At which biaxial strain in the (010) plane does the density of Ti3NbO8 (P2/m) come to 4.65 g/cm³? The tolerance is 0.01 g/cm³. Runs are done with PBEsol in CP2K 2026.2. The available settings are -1, -0.5, 0, +0.5 and +1 %. No others can be run.

Starting point: 0 %. Result: 4.68 g/cm³. The value so far is too high. It is known that stretching a crystal usually lowers its density. So the next setting is +0.5 %. It gives 4.65 g/cm³. This is within the tolerance. The search ends here.